Our task is to find, among 13 crystals of two elements, a crystal with a Drude plasma energy of 5.21 eV, within 0.10 eV. Each candidate gets its own PBEsol calculation in SIESTA. Earlier calculations already give the Fermi velocity of each candidate, so we list them here.

| candidate | structure | mean Fermi velocity (×10⁵ m/s) |
|---|---|---|
| TiOs | CsCl type | 7.47 |
| LuAu | CsCl type | 7.37 |
| NbMo | Cmmm | 7.92 |
| TaV | Cmmm | 4.04 |
| TiAl | WC type | 2.96 |
| BaZn | CsCl type | 7.07 |
| LaO2 | I4/mmm | 5.46 |
| LaBi | rock salt | 5.52 |
| NbW | Cmmm | 7.62 |
| MgAu | P4/nmm | 10.01 |
| TiMo | P2_1/m | 3.31 |
| PdTe2 | CdI2 type | 6.80 |
| ZrN | rock salt | 10.61 |

We lean on a trend from earlier results. In crystals of two elements, the ones with a higher Fermi velocity mostly show a higher Drude plasma energy, and that tells us where to look.

1. We start with TiAl, and its Drude plasma energy comes out at 4.67 eV.
2. That lands too low. We choose TiMo, which has a higher Fermi velocity of 3.31 ×10⁵ m/s, and get 5.30 eV.

That matches what we want, so this crystal is our answer.